We seek the biaxial strain in the (10-10) plane at which the density of ZnCdSn2O6 (R3) equals 6.79 g/cm³ to within 0.01 g/cm³. The calculations use MACE-MPA-0+D3(BJ) as implemented in MACE. Runs are limited to 0, +1, +2 and +3 %, and no intermediate settings are available.

Starting at +2 %, we obtain 6.71 g/cm³.

So far the value is too low. It is known that stretching a crystal usually lowers its density. The search therefore moves to +1 %, which gives 6.79 g/cm³. This lies within the tolerance, and the search is complete after two runs in total.